NaLaHf2O6 (P4/mmm): volume per atom against pressure

Question: at which pressure does the volume per atom of NaLaHf2O6 (P4/mmm) reach 13.595 Å³, within 0.030 Å³? We answer this with MACE-MPA-0 calculations in MACE. Only the settings 0, 3, 6 and 9 GPa are available for runs.

At 0 GPa, the first calculation gives 13.839 Å³.

The search stands at a value that is too high. It is known that pressure lowers the volume per atom. Following that, the next setting is 3 GPa. It gives 13.610 Å³. That is close enough to 13.595 Å³. We stop after two runs.